**A crystal with the wanted band gap among crystals that contain zinc**

Target: a band gap of 1.588 eV, within 0.100 eV, for one of 13 crystals that contain zinc. Calculations are done one at a time with PBE in FLEUR. The crystal structures were relaxed beforehand with PBEsol. Already available for all candidates is the mean atomic mass:

| candidate | mean atomic mass (u) |
|---|---|
| Zn3CdO4 (P-43m) | 46.57 |
| Li2ZnO2 (P-3m1) | 22.25 |
| Ba2Ca2Zn3HgO8 (P4/mmm) | 54.97 |
| ZnCd2Se3 (I-4m2) | 87.85 |
| Hf3Zn2Au (P-3m1) | 143.87 |
| ZnBe2CdO4 (Pm) | 32.48 |
| MgZn2O3 (P6_3mc) | 33.84 |
| ZnGeN2 (R3m) | 41.51 |
| CaZn2As2 (P-3m1) | 64.14 |
| MgZn2 (P6_3/mmc) | 51.69 |
| Mg5Zn3O8 (I4/mmm) | 27.85 |
| LiZnF3 (cubic perovskite) | 25.86 |
| Zr2ZnCuSi4 (P-4m2) | 52.96 |

Among crystals that contain zinc, a higher mean atomic mass mostly goes with a smaller band gap, according to earlier results. The choice follows this.

Run 1 is LiZnF3. Result: 3.202 eV. To bring the value down, Ba2Ca2Zn3HgO8 is chosen (mean atomic mass 54.97 u, higher). Result: 0.000 eV. On a linear estimate, the required mean atomic mass is about 40.53 u. The nearest remaining crystal, ZnGeN2 with 41.51 u, gives 0.000 eV. The result lies below the target. The next candidate therefore has a lower mean atomic mass: Mg5Zn3O8, at 27.85 u, which gives 2.076 eV. The last two results, joined by a straight line, point to a mean atomic mass of about 31.06 u. Taking ZnBe2CdO4, at 32.48 u, gives 1.523 eV. Close enough to 1.588 eV, so this crystal is the answer. Stopped after five runs.